The question is which biaxial strain in the (001) plane brings the strain normal to the plane of Fe2GeS4 (spinel) to -0.6 %, within 0.1 %. Calculations with PET-OMat-S in UPET 0.3.1 answer it. Runs are available only at -1.6, -0.8, +0.8 and +1.6 %.

Run 1 at +1.6 % yields -1.3 %. The result so far is too low, and a crystal that is stretched in a plane usually gets thinner across it. This points to -0.8 %, which gives 0.5 %. From a straight line through the two latest results, the target is expected near +0.67 %. At +0.8 %, the nearest setting available, the result is -0.6 %. The result lies within tolerance. Total: three runs.